The question here is what biaxial strain in the (111) plane brings the in-plane stress of PbS (rock salt) to -0.718 GPa, to within 0.200 GPa. Calculations with LDA in VASP answer it. The settings we could run are -2, -1, +1 and +2 %. Nothing in between was computed.

At -2 % the result is -1.591 GPa. The value so far is too low. Since more stretching needs more tensile stress, the next run goes to +1 %, which gives 0.785 GPa.

The last two runs, joined by a straight line, hit the target at roughly -0.9 %. -1 % is the nearest setting I can use, and it gives -0.744 GPa. That is within the tolerance, so the search stops here.